# Picking out one of the crystals that contain sodium by its shear modulus

Using r2SCAN+D3(BJ) in the unnamed plane-wave code, we calculate the shear modulus of 9 crystals that contain sodium one at a time until one reaches 10.7 GPa, within 1.0 GPa. We already know the mean nearest-neighbour distance of each candidate from previous calculations. The values are as follows.

| candidate | structure | mean nearest-neighbour distance (Å) |
|---|---|---|
| NaScZn4N4 | P2/m | 2.06 |
| NaNbO3 | R-3 | 1.98 |
| Na6CdBr8 | Fm-3m | 2.87 |
| NaTaO3 | R-3 | 2.00 |
| KNa2Cl3 | Immm | 2.80 |
| Na6CdI8 | Fm-3m | 3.11 |
| Na3Li5Se4 | P-43m | 2.68 |
| Na7LiSe4 | P-43m | 2.85 |
| Na2TaNbO6 | R3 | 1.99 |

For crystals that contain sodium, earlier results link a larger mean nearest-neighbour distance to a lower shear modulus in most cases. We let this steer the search.

1. For Na3Li5Se4, our first candidate, the shear modulus is 15.7 GPa.
2. We need a lower value, so we choose KNa2Cl3, with a larger mean nearest-neighbour distance of 2.80 Å. Its result is 14.2 GPa.
3. The last two results, on a straight line, place the target at a mean nearest-neighbour distance near 3.08 Å. Na6CdI8 lies closest with 3.11 Å and gives 10.0 GPa.

With this crystal the search is complete after three runs, since it is the one we are looking for.